Biaxial strain in the (0001) plane needed for a target density of HfMoN2 (P-3m1)

The question is at which biaxial strain in the (0001) plane the density of HfMoN2 (P-3m1) comes to 11.938 g/cm³, within 0.040 g/cm³. The runs use PBE in VASP. The choice of setting is limited to -4.5, -3, -1.5 and 0 %.

The first run, at 0 %, gives 11.412 g/cm³. The value is too low. We know that stretching a crystal usually lowers its density. So we move to −3 %. The result is 11.952 g/cm³. This is within the tolerance. The search ends.